At which thickness of a film with (010) faces does the electron affinity of Ag2S (Cmcm) reach 4.37 eV, within 0.02 eV? Calculations with r2SCAN in VASP answer this. Runs are available only at 3.5, 6.9, 10.4 and 13.9 Å.

Starting at 3.5 Å, we obtain 3.35 eV.

Since the first run was already at an end of the range and came out too low, all remaining settings lie on one side. 6.9 Å is next and gives 3.98 eV.

Continuing in the same direction to 10.4 Å gives 4.36 eV, since the last step was not enough.

The result is within tolerance, which ends the search after three runs.

The table lists every run above in order.

```
thickness (Å)  electron affinity (eV)
3.5                              3.35
6.9                              3.98
10.4                             4.36
```